NbAsP (Cm): setting the formation energy by share of Nb replaced by Ta

For NbAsP (Cm), the formation energy depends on share of Nb replaced by Ta. Which value gives -0.6734 eV/atom, within 0.0030 eV/atom? PBEsol calculations in GPAW 26.7.0 decide. For this search, the available settings are 0, 25, 50, 75 and 100 %. Values in between cannot be calculated.

First try: 75 %. This gives -0.6417 eV/atom. That is too high. One run does not show which way to go. So a second run follows at 50 %. It gives -0.6599 eV/atom. The linear estimate from the last two runs is 31 %. Nearest to that is 25 %, which gives -0.6746 eV/atom. This is within the tolerance. The search ends.

All runs so far appear in the next table. They are given in the order in which they were made.

```
share replaced (%)  formation energy (eV/atom)
75                                     -0.6417
50                                     -0.6599
25                                     -0.6746
```